# A screen of crystals that contain zinc for a chosen Debye temperature

Which of 11 crystals that contain zinc has a Debye temperature of 197 K, within 10 K? We calculate the Debye temperature one candidate at a time with PBEsol in VASP 6.6.1.

The table below lists the volume per atom for each candidate, as known from earlier calculations.

| candidate | structure | volume per atom (Å³) |
|---|---|---|
| Mg2ZnAl3Sb3Te3 | Cm | 30.4 |
| Zn2CdTe2Se | P3m1 | 28.0 |
| Y3Zn2Au | P4/mmm | 21.9 |
| Zn2HgS3 | R3m | 21.2 |
| ZnCd2Se3 | Imm2 | 26.1 |
| Mg2Zn3SeS4 | R3m | 21.2 |
| ZnSiP2 | I-42d | 18.7 |
| Zn6TeSe3S2 | P3m1 | 22.2 |
| Sc2ZnO4 | spinel | 11.8 |
| ZnAg | R-3m | 15.4 |
| Zn4TeSe3 | Pmm2 | 23.7 |

Among crystals that contain zinc, a larger volume per atom has mostly gone with a lower Debye temperature in earlier results, and the search uses this as a guide.

A first run on Zn4TeSe3 yields 259 K.

Above target, so we choose a larger volume per atom. ZnCd2Se3 (26.1 Å³) gives 207 K.

The search is therefore over: this crystal meets 197 K.